For Ge (I4_1/amd), the isotropic strain giving a volume per atom of 18.1 Å³ within 0.1 Å³ is sought by calculation (PBEsol, the unnamed code). The calculations can be done at -2.56, -2.22, -0.39 and 0 % and at no other settings.

At 0 % the first run gives 18.4 Å³.

Value too high at this point. Because a stretched lattice has more volume per atom, the correction points toward -0.39 %. Run at -0.39 %: 18.1 Å³.

Search complete after two runs: -0.39 %, with 18.1 Å³.